For Co3Rh (P-6m2), the strain along [0001] under uniaxial stress is sought at which the mean nearest-neighbour distance equals 2.496 Å within a tolerance of 0.001 Å. The calculations are done with CHGNet 0.3.0 in the chgnet package. Calculations can be carried out only at the following settings: -1, -0.5, 0, +0.5 and +1 %.

Starting at 0 %, the calculation gives 2.503 Å. It is known that stretching a crystal usually moves its atoms apart. As the value so far is too high, the next setting lies on the side this indicates, and the run at −0.5 % gives 2.496 Å. This is within the tolerance, and the search ends here.